## Worked exercise: searching crystals that contain lanthanum for a given density of states near the Fermi level

Among 10 crystals that contain lanthanum, one with a density of states near the Fermi level of 0.363 states/eV per atom, within 0.040 states/eV per atom, is to be found. Candidates are calculated one by one with PBE in CP2K.

For each candidate, the mean nearest-neighbour distance is available from earlier calculations, as listed here.

| candidate | mean nearest-neighbour distance (Å) |
|---|---|
| La2Ga2SbAsP2 (Pmm2) | 2.60 |
| LaScPb (I4/mmm) | 3.22 |
| LaNiSi (I4_1md) | 2.61 |
| LaSi2 (I4/mmm) | 2.49 |
| LaIrSi3 (I4mm) | 2.55 |
| LaScB4C4 (P4/m) | 1.76 |
| LaScGe (I4/mmm) | 3.04 |
| LaFe2Ge2 (I4/mmm) | 2.54 |
| La2AlPtSi2 (Imm2) | 2.71 |
| LaFeAsO (P4/nmm) | 2.36 |

Among crystals that contain lanthanum, a larger mean nearest-neighbour distance mostly goes with a higher density of states near the Fermi level, according to earlier results. This helps us choose the next candidate.

The first candidate is LaScPb, and its density of states near the Fermi level comes out as 1.504 states/eV per atom. Since the value is too high, we look for a smaller mean nearest-neighbour distance. LaFeAsO, at 2.36 Å, gives 0.509 states/eV per atom. We are above the target, so we move to LaScB4C4, with a smaller mean nearest-neighbour distance of 1.76 Å. Its result is 0.204 states/eV per atom. At this point the search stops without a match. From the results so far and the rule that guided the search, the crystal we want should have a mean nearest-neighbour distance between 1.76 Å and 2.36 Å, yet none of the untried candidates falls in that range. The closest result came from LaFeAsO, with 0.509 states/eV per atom.